**Finding the pressure that gives CsPbBr2Cl (P4/mmm) a chosen change in volume per atom**

This section determines the pressure that brings the change in volume per atom of CsPbBr2Cl (P4/mmm) to -2.375 % within 0.300 %. The calculations use PBE in Quantum ESPRESSO. The setting must come from the list 0.5, 1, 1.5 and 2 GPa, as these are the only values at which a run is possible.

A first calculation at 1 GPa returns -4.458 %. This value is too low, and one run does not tell us which way to go, so we add a second run at 0.5 GPa. It gives -2.280 %. This meets the target -2.375 % within the tolerance and ends the search after two runs.